We want the ionisation energy of InSb (zinc blende) to come to 4.528 eV, give or take 0.008 eV, and we look for the thickness of a film with (110) faces that does this. Each run is a PBE calculation in VASP. The available settings are 4.7, 9.4, 14.1 and 18.8 Å, and no others can be used for a run.

The starting run at 18.8 Å comes out at 4.504 eV.

The first run used a setting at one end of the range, and its value came out too low. That leaves only settings on one side, so the next run uses 14.1 Å, which gives 4.523 eV. This matches the target of 4.528 eV within the tolerance, so the search stops after two runs.